We want the share of Ir replaced by Co that brings the mean nearest-neighbour distance of Ir (fcc) to 2.72 Å, with a tolerance of 0.01 Å. To find it, we run calculations with PET-OMat-S in UPET at several settings. For this exercise, a calculation can be done at 0, 25, 50, 75 and 100 %, but not in between or beyond these values.

At 0 %, the first calculation gives 2.74 Å.

We began at one end of the range and got a value above the target. The search can only continue in one direction now. Trying 25 % gives 2.68 Å.

Settings 0 % and 25 % sit next to each other and bracket the target of 2.72 Å, but both results fall outside the tolerance. So there is no setting to report, only the closest one, 0 %, which gives 2.74 Å. Interpolating linearly between the two gives an estimate of about 8 %.